## Matching a chosen electronic permittivity among crystals that contain tungsten: a worked exercise

Problem: which of 11 crystals that contain tungsten has an electronic permittivity of 5.58, within 0.10? We calculate the electronic permittivity one candidate at a time, with r2SCAN in the unnamed code. We already know the band gap for every candidate from earlier calculations. They are collected in the following table.

\begin{tabular}{lrr}
\hline
candidate & structure & band gap (eV) \\
\hline
BaWS4 & I4\_1/a & 1.8 \\
Sr2ZnWO6 & I4/m & 3.4 \\
WTeO6 & R-3 & 2.4 \\
WPb2O5 & C2/m & 3.4 \\
ScInW2O8 & P-3m1 & 3.6 \\
BaCaW2S8 & I-4 & 1.5 \\
Ca2ZnWO6 & I4/m & 3.4 \\
Na2WO4 & spinel & 5.7 \\
Sr2MgWO6 & I4/m & 3.5 \\
Na4WMoO8 & F-43m & 5.0 \\
Ba2ZnWO6 & Fm-3m & 3.4 \\
\hline
\end{tabular}

We can use a trend found in earlier results for crystals that contain tungsten. In these crystals, the electronic permittivity is mostly lower where the band gap is larger. That guides our choice. A first calculation for Na2WO4 yields an electronic permittivity of 2.73. That value is too low. A smaller band gap should help, so we try BaWS4 (1.8 eV). The result is 5.14. The last result lies below the target. We pick BaCaW2S8, since its band gap of 1.5 eV is smaller. Its result is 5.63. The result agrees with the target 5.58 within the tolerance. The search ends with this crystal after three runs.